Here is the search for a minimum direct gap of 2.80 eV, within 0.05 eV, among 16 crystals that contain tin. The minimum direct gap was calculated for one candidate at a time, with rVV10 in VASP 6.6.1. Earlier calculations already give us the volume per atom for every candidate, listed here:

| candidate | structure | volume per atom (Å³) |
|---|---|---|
| Si3SnO8 | Cmmm | 9.22 |
| SnO | P4/nmm | 18.70 |
| Ge7SnSe8 | Cm | 25.57 |
| HfSnN2F2 | P-4m2 | 12.37 |
| GeSnO2 | Cmc2_1 | 17.00 |
| Sc2SnTe4 | R-3m | 31.87 |
| SnS2 | P6_3mc | 23.64 |
| MgGeSn2O4 | Pm | 17.50 |
| MgSnO2 | P4mm | 18.00 |
| SnPBr | P3m1 | 27.60 |
| Sn4Te2SeS | Pm | 31.25 |
| SnS2 | R-3m | 23.59 |
| MgSnO3 | I4/mcm | 12.35 |
| ZnSnO2 | P4mm | 17.35 |
| SnO2 | rutile | 12.75 |
| SnSeS | P2_1/m | 25.40 |

Among crystals that contain tin, a larger volume per atom usually goes with a smaller minimum direct gap, at least in earlier results. That steered which candidates I picked.

I started with MgSnO3, which came out at 1.50 eV. With the result too low, I turned to Si3SnO8, which has a smaller volume per atom (9.22 Å³), and obtained 2.80 eV. So this is the crystal in question, and the search ended after two runs.